Target: a minimum direct gap of 0.656 eV for GaInSe2 (P6_3mc), within 0.040 eV. Calculations with LDA+SOC in GPAW 26.7.0 search over number of layers. All crystal structures had first been relaxed with PBE+D3(BJ). The search is limited to runs at 1, 2, 3 and 4 layers.

Starting at 4 layers gives 0.491 eV.

The first run used the extreme setting and gave a value that is too low, so only settings on one side remain. The next is 2 layers, which gives 0.926 eV.

The results at 2 layers and 4 layers bracket the target. At 3 layers, between them, the result is 0.661 eV.

This is within tolerance of the target, 0.656 eV, and the search ends after three runs.